At what strain along [001] under uniaxial stress is the mean nearest-neighbour distance of SiGe (zinc blende) equal to 2.408 Å, within 0.001 Å? Tersoff calculations in LAMMPS 22 Jul 2025 give the answer. Calculations can be done at 0, +1.2, +2.4 and +3.6 % and at no other setting.

At +1.2 % the result is 2.404 Å. The value so far is too low. Since stretching a crystal usually moves its atoms apart, the next setting is +2.4 %. It gives 2.408 Å. This meets the target of 2.408 Å within the tolerance, and the search ends after two runs.